For Ga5InSb3As3 (Cm), the share of As replaced by P is varied until the mean nearest-neighbour distance comes within 0.01 Å of 2.53 Å, with each setting calculated in SevenNet at the SevenNet-l3i5 level. Only the settings 0, 33.3, 66.7 and 100 % are available for runs.

At 100 %, a value of 2.49 Å is obtained in the first run.

With the first run made at a limit of the range and its value too low, settings on only one side are left for consideration. 66.7 % is selected next. The result is 2.50 Å.

The last step went in the right direction but not far enough, so the next run is made further on, at 33.3 %. It gives 2.53 Å.

The target is thereby met within the tolerance, so no further runs are made.